We search for the biaxial strain in the (0001) plane that brings the volume per atom of KNbO3 (R3m) to 14.10 Å³, with a tolerance of 0.03 Å³. Each run uses CHGNet 0.3.0 in the chgnet package. The choice of settings is limited to -1, 0, +1 and +2 %.

At +1 %, the first calculation yields 13.90 Å³. So far the result is too low. We know that stretching a crystal usually gives it more volume. This points to +2 % as the next setting, which gives 14.09 Å³. The value is close enough to the target, so the search ends after two runs.